Among 15 crystals with the cubic perovskite structure, we look for a maximum zone-centre phonon frequency without LO shift of 156.89 cm⁻¹ within 20.00 cm⁻¹. Candidates are run one after another, with r2SCAN in VASP. Earlier calculations give the mean nearest-neighbour distance of each candidate. They are listed below.

```
candidate	mean nearest-neighbour distance (Å)
MgHfO3	2.186
SrZrO3	2.247
TiGeO3	2.089
SrWO3	2.161
CsPbCl3	3.059
CaWO3	2.138
RbSnBr3	3.147
ScTiO3	2.066
KNiF3	2.170
RbHgBr3	3.020
KMgF3	2.150
HfPbO3	2.225
MoPbO3	2.165
CsCdCl3	2.848
LaScO3	2.195
```

In crystals with the cubic perovskite structure, a lower maximum zone-centre phonon frequency without LO shift mostly goes with a larger mean nearest-neighbour distance, according to earlier results. This guides the search.

For KNiF3, the first candidate, the maximum zone-centre phonon frequency without LO shift is 444.33 cm⁻¹. This is too high, so we pick a crystal with a larger mean nearest-neighbour distance: CsCdCl3, at 2.848 Å. It gives 234.98 cm⁻¹. Fitting a straight line to the last two results points to about 3.101 Å in mean nearest-neighbour distance. Among those left, CsPbCl3 is nearest with 3.059 Å. Its result is 128.35 cm⁻¹. The linear estimate is a mean nearest-neighbour distance of about 3.003 Å. The closest remaining candidate is RbHgBr3, at 3.020 Å, which gives 148.72 cm⁻¹. The target is met by RbHgBr3, at 148.72 cm⁻¹, after four runs.